We want the share of Se replaced by O at which ZnSe (zinc blende) has a volume per atom of 22.44 Å³, give or take 0.50 Å³, and find it with PET-MAD-S 1.6 in UPET 0.3.1. Any answer must be taken from the settings that can actually be run, which are 0, 25, 50, 75 and 100 %.

At 25 %, the first value obtained is 19.50 Å³.

That is too low, and a single run does not show which way to go, so a second run is made at 50 %. It gives 16.53 Å³.

On a straight line through the two most recent points, the target would be met at about 0 %. The closest available setting, 0 %, gives 22.73 Å³.

The target is reached at 0 %, with a value of 22.73 Å³. The search took three runs.